This report tracks a search: we vary the biaxial strain in the (100) plane for Li2AgAuPd2O4 (Pmm2) until its volume per atom reaches 12.70 Å³ within 0.03 Å³, calculating with PET-OMat-S in UPET. We restrict the search to -1, 0, +1 and +2 %, since the setup allows runs at these settings only.

The first run, at 0 %, gives 12.87 Å³.

The result so far is too high. Since stretching a crystal usually gives it more volume, the search moves to -1 %, which gives 12.69 Å³.

This is within the tolerance, so the search ends.